Using SCAN in GPAW 26.7.0, I searched for the pressure at which SiGe (Pmma) has a volume per atom of 20.1 Å³, within 0.1 Å³. Only the settings 0, 1.5, 3 and 6 GPa are open to calculation here.

At 3 GPa, the first run gives 20.6 Å³. So far the value is too high. Since pressure lowers the volume per atom, I moved to 6 GPa, which gives 20.1 Å³. With this result the search is finished, after two runs in total.